Determination of the thickness of a film with (0001) faces that gave MgTiO3 (R-3) the wanted electron affinity

Calculations with PBE in VASP were run to find the thickness of a film with (0001) faces that brought the electron affinity of MgTiO3 (R-3) to 2.045 eV within 0.005 eV. The available runs covered 4.7, 9.4, 14 and 18.7 Å, and nothing in between or beyond.

The first run, at 18.7 Å, gave 2.012 eV. The search started from an end setting, where the value was found to be too low. This left settings on one side only. 9.4 Å followed and yielded 2.042 eV. This satisfied the target value, 2.045 eV, within the tolerance. The search was stopped after two runs.